Using LAMMPS with MEAM, several runs were made to find the strain along [110] under uniaxial stress at which Ni3Cu (I4/mmm) has a volume per atom of 11.096 Å³, allowing a difference of 0.010 Å³. It should be kept in mind that runs are possible only at -3, -1.5, 0, +1.5 and +3 %.

At +1.5 %, the first calculation gives 11.199 Å³. At this stage the value is too high. Since stretching a crystal usually gives it more volume, the search moved to -1.5 %, and the calculation there gave 11.059 Å³. With the target between the results for -1.5 % and +1.5 %, the setting 0 % is tried next. It gives 11.132 Å³. In the end, no setting meets the tolerance. The target of 11.096 Å³ is bracketed by the neighbouring settings -1.5 % and 0 %, of which 0 % is closer, giving 11.132 Å³. If the result changes linearly between them, the target would be reached at about -0.7 %.